For Zn3Al2Si3N8 (Pm), the question is which share of Zn replaced by Mg gives a band gap of 2.820 eV within 0.030 eV. It is answered with LDA calculations, run in CP2K. Runs are possible at 0, 33.3, 66.7 and 100 %, and not at any setting in between.

The search starts at 66.7 %, with a result of 2.366 eV. With the result too low and only one point so far, a second run at 33.3 % is needed. It yields 2.363 eV. Going in the other direction, the next run at 100 % gives 2.822 eV. This meets the target of 2.820 eV within the tolerance, and no further runs are needed. Between the runs, the value would equal 2.820 eV at roughly 99.9 %.